Adjusting biaxial strain in the (0001) plane to reach a specified volume per atom in Co3RuSi3Ge (R3)

At which biaxial strain in the (0001) plane does the volume per atom of Co3RuSi3Ge (R3) reach 12.099 Å³, within 0.020 Å³? Calculations with PET-OMat-S in UPET are used to find it. No settings other than -1.5, -0.75, 0, +0.75 and +1.5 % can be run.

The first run, at 0 %, gives 11.887 Å³. Stretching a crystal usually gives it more volume. With the value too low, +1.5 % is the next setting, and it yields 12.110 Å³.

This matches the target within tolerance. Two runs in total. For exactly 12.099 Å³, interpolation between the runs gives about +1.426 %.